Which of 8 films that contain oxygen has an electron affinity of 4.56 eV, within 0.20 eV? The candidates are calculated one by one with vdW-DF-C09 in SIESTA 5.4.2. The crystal structures used here had previously been relaxed with r2SCAN. The band gap of each candidate is known from earlier calculations and is listed below.

```
candidate       crystal structure    film  band gap (eV)
HfSiO4(110)              I4_1/amd   7.0 Å           4.23
MgO(11-20)               wurtzite   9.9 Å           3.20
LiInSi2O6(001)               C2/c  10.1 Å           1.48
Y2HfO5(001)                  Cmcm  10.8 Å           3.39
HfSnO4(010)                  Pnc2   4.9 Å           2.25
CaLaAlO4(100)                I4mm   7.4 Å           3.58
SrHfO3(100)                  Pnma   5.8 Å           3.35
TaAlO4(110)                I4_1md   9.2 Å           2.90
```

Within films that contain oxygen, earlier results show a smaller electron affinity mostly accompanying a larger band gap, which guides the selection.

The first crystal calculated is SrHfO3(100), with the result 1.30 eV. This is too low, so a crystal with a smaller band gap is taken next: LiInSi2O6(001), whose band gap is 1.48 eV. It gives 4.55 eV. The result matches the target of 4.56 eV, so this is the crystal that was looked for.